The Young's modulus across crystals of four elements and the search for a desired value

The question is which of 9 crystals of four elements has a Young's modulus of 429.8 GPa, to within 10.0 GPa. The Young's modulus is calculated for one candidate at a time with UPET at the PET-MAD-S 1.6 level. The table below lists the mean nearest-neighbour distance of each candidate, taken from calculations carried out previously.

```
candidate    structure  mean nearest-neighbour distance (Å)
Ti2MoCN2        I4/mmm                               2.1218
Mg3Zn3SeS5        P3m1                               2.3906
Zr2Ge2PI          P4mm                               2.7330
NbVBC             P3m1                               1.9676
La3GaIn2Pt3       Amm2                               2.8760
Zr3Mo3C2N4        P3m1                               2.2376
Zr2GeSn2C3        Cmm2                               2.2583
ZrHf2TiN4         Pmm2                               2.2174
Al2GaSbP2         P3m1                               2.4112
```

In earlier results for crystals of four elements, the mean nearest-neighbour distances and Young's moduli have mostly moved in opposite directions, a larger mean nearest-neighbour distance usually meaning a lower Young's modulus. The selection follows this pattern.

The calculation for Mg3Zn3SeS5, the first candidate, yields 67.0 GPa. As the result falls short of the target, the next candidate should have a smaller mean nearest-neighbour distance. NbVBC, with 1.9676 Å, yields 429.0 GPa. As the value lies within the tolerance of the target, this crystal is the one sought, found after two runs.